The aim is the pressure at which Sc (hcp) has a density of 3.01 g/cm³, within 0.02 g/cm³. Runs with r2SCAN in the unnamed code are used to find it. The available settings are limited to -2, -1, 0, 0.9, 2.1, 4.5, 9, 15, 22.5 and 30 GPa.

The first run, at 15 GPa, gives 3.66 g/cm³. So far the value was too high. The next setting, 0.9 GPa, lies on the side indicated by the fact that pressure raises the density. Its result was 3.04 g/cm³. By a straight line through the two latest values, the target lies at about 0.22 GPa. At 0 GPa, the nearest setting, the result is 3.00 g/cm³. This meets the target of 3.01 g/cm³ within the tolerance, and the search stops after three runs.